The task is to find a crystal among 10 crystals of three elements whose minimum direct gap is 0.634 eV. A deviation of 0.100 eV is allowed. We calculate one candidate after another with HSE06 in the unnamed code. The structures used here come from an earlier relaxation with PBE.

The following table gives the known mean atomic mass of every candidate.

| candidate | mean atomic mass (u) |
|---|---|
| Ba3Zr2O7 (I4/mmm) | 59 |
| HfMoO5 (I4mm) | 51 |
| YScO3 (I4/mcm) | 36 |
| Al3InO6 (R-3) | 29 |
| MnCdSe2 (I4_1/amd) | 81 |
| ZnRh2O4 (spinel) | 48 |
| Zr3HfO8 (Immm) | 48 |
| HfTiO4 (Cm) | 48 |
| MgSiN2 (I-42d) | 20 |
| BeSO4 (F-43m) | 18 |

Among crystals of three elements, a higher mean atomic mass mostly goes with a smaller minimum direct gap. This is known from earlier results. It guides the choice of candidates.

First comes Al3InO6. The calculated minimum direct gap is 5.315 eV. The result is above the target. The next candidate should have a higher mean atomic mass. We take MnCdSe2, whose mean atomic mass is 81 u. It gives 0.594 eV. MnCdSe2 gives 0.594 eV, which is within the tolerance. The search is complete after two runs.